The task is to find which of 13 crystals that contain cobalt has a density of 9.780 g/cm³, within 0.200 g/cm³. The density is calculated for one candidate at a time, with PBEsol in GPAW.

Each candidate's mean atomic mass is given in the following table.

```
candidate    structure  mean atomic mass (u)
Fe2Co3Ni3         P4mm                 58.07
CoNiCu2           Imm2                 61.18
FeCo           WC type                 57.39
VCo2NiSi2       P2_1/m                 47.28
Na3CoF6          Fm-3m                 24.19
YAl8Co4         I4/mmm                 41.58
Co5CuO8          F-43m                 34.73
Fe5CoNiPt       P4/mmm                 73.99
CoIrSiGe        Pmn2_1                 87.97
Ti3Co3Si2Pb      P-62m                 64.86
ZrCo6PtGe5       P-6m2                 77.16
CoNi3Si4            R3                 43.42
ZrTiCoNiO6          R3                 35.27
```

The candidates are crystals that contain cobalt. For such crystals that contain cobalt, earlier results link a higher mean atomic mass with a higher density in most cases. The choice relies on this link.

A first calculation for YAl8Co4 gives 4.947 g/cm³.

That is too low. The next candidate has a higher mean atomic mass. It is ZrCo6PtGe5, with a mean atomic mass of 77.16 u. It gives 9.890 g/cm³.

This is the crystal sought. The search is complete.